Screening crystals of space group P2/m that contain oxygen by density

We look among 11 crystals of space group P2/m that contain oxygen for one whose density is 11.19 g/cm³, to within 0.20 g/cm³. Each candidate is calculated separately with PET-MAD-S 1.6 in UPET 0.3.1.

The mean atomic mass is known for all candidates. Here it is:

| candidate | mean atomic mass (u) |
|---|---|
| GeSn3O8 | 46.40 |
| SiGeSn2O8 | 38.84 |
| WGe4SnO8 | 51.50 |
| SiSn3O8 | 42.68 |
| Si3GeO8 | 23.74 |
| HfSn3O8 | 55.22 |
| SiGe2SnO8 | 35.00 |
| ZnCoPt2O4 | 72.31 |
| La4S3O3 | 69.98 |
| GaInSnO5 | 47.91 |
| Co2PtPbO4 | 73.02 |

In earlier results for crystals of space group P2/m that contain oxygen, mean atomic mass and density mostly rise together: a higher mean atomic mass, a higher density. That tells us where to look.

Starting with GaInSnO5, we get a density of 6.20 g/cm³. Too low, so we go to a higher mean atomic mass: ZnCoPt2O4 (72.31 u), which gives 11.22 g/cm³. This crystal meets the condition, and the search ends here.